For WTe2 (sheet), a distance to the site's neighbours of 2.7702 Å is targeted, with a tolerance of 0.0020 Å. The share of W replaced by Nb is varied, and each setting is calculated with PBEsol in VASP. The available runs cover the settings 0, 8.33, 12.5 and 25 %. No other setting can be run.

The initial setting is 25 %. It gives 2.8162 Å. The first run was made at an extreme setting. Its result was too high. This left only the settings on one side as candidates. The next choice was 8.33 %, which gave 2.8123 Å. The target has not yet been reached in this direction. Continuing to 0 % gives 2.7714 Å. The target was 2.7702 Å, and this result lies within the tolerance. The search therefore ends.